This protocol describes a search for the biaxial strain in the (010) plane at which the volume per atom of ZrTi2PdSi4 (Pm) equals 15.996 Å³ within 0.020 Å³. All runs use r2SCAN in VASP. For this question, only the settings 0, +0.8, +1.6 and +2.4 % are open to us in the runs.

At 0 %, the first calculation gives 15.570 Å³. Known from physics: stretching a crystal usually gives it more volume. With the current value too low, the search moves to +0.8 % and obtains 15.711 Å³. Drawing a straight line through the last two results, we expect the target near +2.42 %. The closest setting we can use is +2.4 %. It gives 16.000 Å³. The target is reached within the tolerance after three runs, and the search is complete.